### Density of LaFeAsO (P4/nmm) as a function of pressure

For LaFeAsO (P4/nmm), the pressure is sought at which the density equals 8.23 g/cm³ to within 0.06 g/cm³. Each run uses PBEsol in VASP. The available settings are limited to 0, 5, 10 and 20 GPa.

We start at 0 GPa, which gives 7.11 g/cm³. So far the value is too low. The next setting, 5 GPa, is chosen on the side indicated by the fact that pressure raises the density, and it gives 7.43 g/cm³.

A straight line through the two latest runs meets the target at roughly 17.5 GPa. The next run is therefore at 20 GPa, the nearest available setting, giving 8.21 g/cm³. This run is within the tolerance, and the search concludes after three runs.